# Finding the share of Se replaced by S at which WSe2 (single layer) reaches a target lattice parameter a

At which share of Se replaced by S does the lattice parameter a of WSe2 (single layer) reach 3.1850 Å, within 0.0050 Å? This section answers the question with PBEsol calculations in GPAW. Calculations are available only at 0, 25, 50, 75 and 100 %.

A first calculation at 75 % yields 3.1722 Å.
A value below the target after one run leaves the direction open, so the next run is placed at 25 %. The result is 3.2303 Å.
The target lies between the results at 25 % and 75 %, so the next run is made at 50 %, which lies between them. It gives 3.1843 Å.
The value falls within the tolerance, which ends the search after three runs.